We now use MACE and MACE-MPA-0 to find out at what pressure the lattice parameter a of HfPtTe2Se2 (P2/m) comes to 6.3601 Å, allowing a tolerance of 0.0200 Å. Only the following settings are available for the runs: 0, 1.5, 3 and 6 GPa.

At 3 GPa, the first run comes out at 6.2910 Å. With the value currently too low, we can use the fact that pressure usually shortens the lattice parameters. This points us to 0 GPa, which gives 6.4343 Å. A straight line through the last two runs reaches the target at about 1.6 GPa. The nearest setting available is 1.5 GPa, which gives 6.3574 Å. This is within the tolerance, so the search ends here.